**A search by density among crystals of space group Amm2**

We search 15 crystals of space group Amm2 for one whose density equals 2.99 g/cm³ within 0.10 g/cm³. Each candidate in turn gets a calculation with PBE+D3(BJ) in VASP. Each candidate comes with a known mean atomic mass, as listed below:

```
candidate	mean atomic mass (u)
InB5N6	21.08
Ga2PN	46.11
Ru2BrCl5	57.41
Zn5CdS6	52.64
NaGa2AgBr8	75.79
Al3B3As4P2	39.58
Li2PH2Cl	13.72
GaB5PN5	18.73
MgCuO2	29.96
AlB5P3N3	18.00
In2B4As3P3	49.21
AgSbPCl	74.01
AlB7N8	13.42
MgSnO2	43.75
Al2InB3N6	23.77
```

The choice follows a trend from earlier results for crystals of space group Amm2: those with a higher mean atomic mass mostly have a higher density.

The search starts with MgSnO2, whose density comes out as 5.35 g/cm³. Since the value is too high, we choose AlB7N8, with a lower mean atomic mass of 13.42 u. The calculation gives 2.33 g/cm³. A linear estimate gives a mean atomic mass of about 20.05 u. InB5N6 comes nearest among the remaining candidates, with 21.08 u, and its result is 3.33 g/cm³. A linear estimate from the last two results points to a mean atomic mass near 18.48 u. The closest remaining candidate is GaB5PN5 (18.73 u), which yields 2.94 g/cm³. That matches the target of 2.99 g/cm³, and the search stops after four runs.